**A target band gap among crystals that contain potassium**

For 12 crystals that contain potassium, HSE06@PBE calculations in GPAW determine the band gap one crystal at a time until one matches 3.64 eV within 0.10 eV. We take the crystal structures from relaxations carried out with r2SCAN. Each candidate comes with a known mean atomic mass, listed below.

```
candidate	structure	mean atomic mass (u)
K2Te	antifluorite	69
K2TaNbO6	Amm2	45
RbKCa2F6	Fm-3m	32
CsK3P2O6F2	Pmn2_1	32
K6ZnSe4	P6_3mc	56
K2GeSnCl6	Pm	48
K3BiCl6	Fm-3m	54
KZnCO3F	P-6m2	26
K6TaNbSe8	R3	71
KLuS2	R-3m	70
KMgBiH6	P3m1	31
K2ReBr6	Fm-3m	83
```

Earlier results for crystals that contain potassium show that those with a higher mean atomic mass mostly have a smaller band gap. This guides the choice among the candidates. First, we calculate K6TaNbSe8 and obtain 2.93 eV. Too low, so we choose K2Te, whose mean atomic mass is lower at 69 u. Its result is 2.85 eV. Contrary to the rule of thumb, K2Te moves the result away from the target, so the mean atomic mass does not tell the whole story. To raise the value, the next candidate is K6ZnSe4, with a lower mean atomic mass of 56 u. It gives 2.55 eV. The result for K6ZnSe4 moves away from the target, against the rule of thumb, so the mean atomic mass is not all that counts. Since the value is too low, we move to a lower mean atomic mass and calculate K2TaNbO6 (45 u), which yields 3.69 eV. This crystal meets the target, and the search ends.